### Matching a target mean nearest-neighbour distance within crystals that contain antimony

This entry records a search among 8 crystals that contain antimony for a mean nearest-neighbour distance of 2.668 Å, within 0.020 Å. I run r2SCAN+D4 in VASP for one candidate at a time. For each candidate the table gives the known mean atomic mass.

| candidate | mean atomic mass (u) |
|---|---|
| Sb2Te3 (R-3m) | 125.3 |
| Ga2SbP (P-4m2) | 73.0 |
| InSb2BrO4 (P4/mmm) | 62.8 |
| Ga2SbAs (P-4m2) | 84.0 |
| Sb2S3 (R-3m) | 67.9 |
| GaAlSb2 (P-4m2) | 85.1 |
| Ga2SbN (P-4m2) | 68.8 |
| Li2AuSb (F-43m) | 83.2 |

Earlier results for crystals that contain antimony show that those with a higher mean atomic mass mostly have a larger mean nearest-neighbour distance. I use this to guide the choice.

Starting with Ga2SbAs, I obtain a mean nearest-neighbour distance of 2.520 Å. To bring the value up I go to a higher mean atomic mass: GaAlSb2 at 85.1 u gives 2.656 Å. I stopped here, since this crystal fits the target of 2.668 Å.